Among 9 crystals that contain hafnium, a crystal with a maximum zone-centre phonon frequency without LO shift of 413 cm⁻¹ within 6 cm⁻¹ is sought. The maximum zone-centre phonon frequency without LO shift is obtained for one candidate after another from PET-OMat-S+D3(BJ) calculations in UPET 0.3.1.

Earlier calculations provide the mean nearest-neighbour distance for each candidate. These values are given in the following table.

| candidate | mean nearest-neighbour distance (Å) |
|---|---|
| ZrHfSnSe6 (P312) | 2.6874 |
| HfPt2Se5S (Cm) | 2.5092 |
| HfPtSi (half-Heusler) | 2.6151 |
| Hf4P4C (I4/mmm) | 2.4173 |
| Hf2As2S (P-3m1) | 2.6193 |
| HfPtSe2S2 (Pm) | 2.4828 |
| Hf3SeS5 (P3m1) | 2.5518 |
| HfSi5N8 (I-4) | 1.7562 |
| ZrHf3SeS7 (Cm) | 2.5488 |

Previous results for crystals that contain hafnium suggest that a larger mean nearest-neighbour distance is mostly accompanied by a lower maximum zone-centre phonon frequency without LO shift. The next candidate is chosen on this basis.

1. A first calculation, for Hf3SeS5, gives 332 cm⁻¹.
2. With the result too low, a candidate with a smaller mean nearest-neighbour distance is selected, namely Hf4P4C at 2.4173 Å. It yields 411 cm⁻¹.

The crystal sought has thus been found after two runs.